Searching crystals that contain yttrium for a chosen band gap

Which of 15 crystals that contain yttrium has a band gap of 1.2 eV, within 0.2 eV? We calculate the band gap with r2SCAN in VASP, one candidate at a time. All structures here are relaxed beforehand with PBEsol.

We already know the mean atomic mass of every candidate, as the table shows.

| candidate | structure | mean atomic mass (u) |
|---|---|---|
| YCdBrO2 | P2_1/m | 62.6 |
| Y2TaNbO8 | P1 | 48.3 |
| YTaW2Mo2 | Imm2 | 138.2 |
| YAl2InO6 | Cm | 35.4 |
| Y6AlGaC2 | P4/mmm | 65.4 |
| YCo2Ge2 | I4/mmm | 70.4 |
| YGa2BN4 | Pm | 36.9 |
| YGaO3 | R3c | 41.3 |
| YAl3Ga2N6 | P3m1 | 32.8 |
| Y4AlInN6 | P3m1 | 48.5 |
| La2YScO6 | P4/mmm | 50.8 |
| YScAl2N4 | Pmmm | 30.5 |
| YScN2 | P4/mmm | 40.5 |
| Y2Si2O7 | C2/m | 31.5 |
| YRu3Pb2 | P6/mmm | 134.4 |

For crystals that contain yttrium, earlier results link a higher mean atomic mass to a smaller band gap in most cases. We let this steer the search.

The first candidate is YRu3Pb2. It gives 0.0 eV.

Too low. A lower mean atomic mass should help, so we try YCo2Ge2 (70.4 u) and get 0.0 eV.

The value is too low. Next comes Y4AlInN6, whose mean atomic mass of 48.5 u is lower, and it gives 1.4 eV.

With this crystal the search is complete after three runs, since it is the one we are looking for.